One candidate at a time, PBEsol calculations in VASP 6.6.1 give the elastic constant C12 of 15 crystals that contain fluorine, with the aim of reaching 49 GPa within 2 GPa. Earlier calculations give the following volume per atom for each of the candidates.

```
candidate          structure  volume per atom (Å³)
Rb2MgZnF6             P4/mmm                 13.62
CsBrF6                   R-3                 18.06
K2SnF6                 Fm-3m                 16.88
KSnF3       cubic perovskite                 20.09
CsF                rock salt                 26.43
HfMoN2F2               P-4m2                 10.76
BaSrMn2F12              R-3m                 12.91
Tl2SiF6                Fm-3m                 16.46
LiPF6                    R-3                 11.05
Cs2HgF4               I4/mmm                 22.09
NaHF2                 I4/mcm                  9.77
CsHfF3      cubic perovskite                 16.84
KCdF3       cubic perovskite                 17.00
AlF3               ReO3 type                 11.74
SnNF            half-Heusler                 11.91
```

Since earlier results for crystals that contain fluorine show that those with a larger volume per atom mostly have a lower elastic constant C12, the volume per atom of each candidate offered a guide to where its elastic constant C12 would lie.

K2SnF6 is calculated first. Its elastic constant C12 is 12 GPa. This is too low, so a crystal with a smaller volume per atom is next: Rb2MgZnF6, whose volume per atom is 13.62 Å³. It gives 50 GPa. The search ends here, as this crystal is the one that was looked for.